**Locating the share of C replaced by Ge at which SnC (zinc blende) attains a given mean nearest-neighbour distance**

The aim here is to find the share of C replaced by Ge for which SnC (zinc blende) has a mean nearest-neighbour distance of 2.59 Å, within 0.05 Å, using PBE calculations in GPAW 26.7.0. Runs are limited to 0, 25, 50, 75 and 100 %, and no intermediate settings are available.

The initial calculation at 75 % yields 2.45 Å.

This is too low, and a single run does not show which way to go, so a second run is made at 100 %. It gives 2.69 Å. No setting meets the tolerance. The target of 2.59 Å lies between the results for the neighbouring settings 75 % and 100 %, but neither is close enough. The closer of the two is 100 %, with 2.69 Å, and a straight line between the two results reaches the target at about 90 %.